# Finding the share of Te replaced by Se that gives CdTe (zinc blende) a chosen lattice parameter a

The task is to find the share of Te replaced by Se at which CdTe (zinc blende) has a lattice parameter a of 6.13 Å, give or take 0.02 Å. We use r2SCAN in the unnamed code and try one setting after another. Only 0, 25, 50, 75 and 100 % are available as settings for the runs, and any answer must be chosen from among them.

A first run at 25 % gives us 6.45 Å. That lies above the target, and one run alone cannot tell us the direction. A second run at 75 % gives 6.24 Å. Since the direction was right but the distance too small, the next run is at 100 %, which yields 6.13 Å. That result is close enough to the target, 6.13 Å, and the search ends after three runs.

It helps to see the runs side by side, so the table that follows collects them in the order we ran them.

<table>
<tr><th>share replaced (%)</th><th>a (Å)</th></tr>
<tr><td>25</td><td>6.45</td></tr>
<tr><td>75</td><td>6.24</td></tr>
<tr><td>100</td><td>6.13</td></tr>
</table>